## Locating the pressure that yields a desired minimum direct gap for TaSbO5 (Cmmm)

This section locates the pressure at which the calculated minimum direct gap of TaSbO5 (Cmmm) equals 0.79 eV, within 0.08 eV. All runs use SCAN in VASP 6.6.1. Prior relaxation of the structures used PBE. Calculations are available only at 0, 5, 10 and 20 GPa.

The search begins at 20 GPa, with a result of 1.37 eV.
The first run used a setting at one end of the available range and gave a value above the target, so only settings on one side remain. The next run, at 5 GPa, gives 0.93 eV.
Linear estimation from the two latest runs gives about 0.2 GPa. The nearest available setting is 0 GPa, which returns 0.53 eV.
Between the neighbouring settings 0 GPa and 5 GPa, the results enclose the target of 0.79 eV without either falling inside the tolerance. The best available value is 0.93 eV, obtained with 5 GPa. Interpolating linearly, the target would be reached at about 3.2 GPa.